Calculations with HSE06@PBE in GPAW were made for one candidate after another, to find among 15 crystals of space group Immm that contain oxygen one with a minimum direct gap of 2.36 eV within 0.10 eV. Structural relaxation had been carried out earlier with a different method, PBE. The candidates and their known values of mean atomic mass were as follows.

```json
[
  {"candidate": "HfSi2SnO8", "mean atomic mass (u)": 40.11},
  {"candidate": "HfSiGe2O8", "mean atomic mass (u)": 39.99},
  {"candidate": "Si3GeO8", "mean atomic mass (u)": 23.74},
  {"candidate": "Mg2ZnO3", "mean atomic mass (u)": 27.00},
  {"candidate": "Sr2PdO3", "mean atomic mass (u)": 54.94},
  {"candidate": "Hf2GeO6", "mean atomic mass (u)": 58.40},
  {"candidate": "Zr3GeO8", "mean atomic mass (u)": 39.52},
  {"candidate": "ZrHf2Si4SnO16", "mean atomic mass (u)": 38.97},
  {"candidate": "NaO", "mean atomic mass (u)": 19.49},
  {"candidate": "RbO", "mean atomic mass (u)": 50.73},
  {"candidate": "Si2GeSnO8", "mean atomic mass (u)": 31.29},
  {"candidate": "Ca2ZnO3", "mean atomic mass (u)": 32.26},
  {"candidate": "Li2PdO2", "mean atomic mass (u)": 30.46},
  {"candidate": "ZrGe2O6", "mean atomic mass (u)": 36.94},
  {"candidate": "Y2TaNbO8", "mean atomic mass (u)": 48.30}
]
```

The choice of candidates followed earlier results for crystals of space group Immm that contain oxygen, in which a higher mean atomic mass mostly came with a smaller minimum direct gap.

The search started with Y2TaNbO8, for which the result was 4.41 eV. The value lay above the target. Hf2GeO6, with a higher mean atomic mass of 58.40 u, was calculated next and gave 2.39 eV. This crystal met the tolerance, and the search stopped after two runs.